We search 14 crystals of space group Cmm2 for a longitudinal speed of sound of 3.98 km/s, allowing 0.10 km/s. One candidate at a time is calculated with PET-OMat-S in UPET. The volume per atom of every candidate is already known from earlier calculations. The table lists these values.

| candidate | volume per atom (Å³) |
|---|---|
| MgCd3Se2S2 | 27.18 |
| Mg3Zn3Cd2Se8 | 26.35 |
| Mg3Zn3Cd2S8 | 22.68 |
| Mg3Zn3Cd2Te8 | 33.03 |
| SiGe2Sn3C2 | 20.50 |
| Si5GeSn2 | 24.24 |
| TiTa2NbO8 | 11.81 |
| Hf2NbFeO8 | 12.17 |
| IrRuW2O8 | 11.49 |
| TiTaNbMo3 | 16.61 |
| TaNbAgMo3 | 16.84 |
| Fe7CoB4 | 8.99 |
| Si5GePb2 | 25.46 |
| Mg3HgSe2S2 | 25.86 |

Guide for the search: in earlier results for crystals of space group Cmm2, a larger volume per atom mostly came with a lower longitudinal speed of sound.

1. The first candidate is TiTaNbMo3, with a longitudinal speed of sound of 5.07 km/s.
2. This is too high, so the next candidate has a larger volume per atom: Si5GeSn2, at 24.24 Å³. It gives 5.58 km/s.
3. For Si5GeSn2, the result lies further from the target than before. This shows that the volume per atom does not determine everything. Because the last result is too high, the search moves to a crystal with a larger volume per atom, namely Mg3Zn3Cd2Te8 (33.03 Å³). The result is 3.47 km/s.
4. The value falls short of the target. A crystal with a smaller volume per atom is next, MgCd3Se2S2 with 27.18 Å³, and it gives 4.00 km/s.

This is the crystal sought. It was found after four runs.